Out of 10 crystals that contain niobium, which has a shear modulus of 149.5 GPa, within 4.0 GPa? I computed candidates one after another with PET-OMat-S in UPET.

Each candidate's formation energy, from earlier calculations:

\begin{tabular}{lrr}
\hline
candidate & structure & formation energy (eV/atom) \\
\hline
NbW3Si8 & Immm & -0.36 \\
Nb5MnGe2 & P-4m2 & -0.22 \\
TaNb3C4 & R-3m & -0.55 \\
ZrTi2Nb2N5 & R3m & -1.43 \\
ZrNb6N7 & R-3m & -1.04 \\
TiNb3N4 & Imm2 & -1.25 \\
Nb3AlCu2 & P4/mmm & -0.05 \\
TaNb2Cr3C6 & P-6 & 0.13 \\
ZrTaNb4N6 & C2/m & -1.10 \\
NbAl2Co & I-4m2 & -0.24 \\
\hline
\end{tabular}

Going by past results for crystals that contain niobium, those with a higher formation energy mostly show a lower shear modulus, and the candidate is chosen accordingly.

First up: TaNb3C4, giving 160.4 GPa. Above the target. A higher formation energy is tried with NbW3Si8 (-0.36 eV/atom), which gives 152.3 GPa. So this one matches 149.5 GPa, and the search ends here.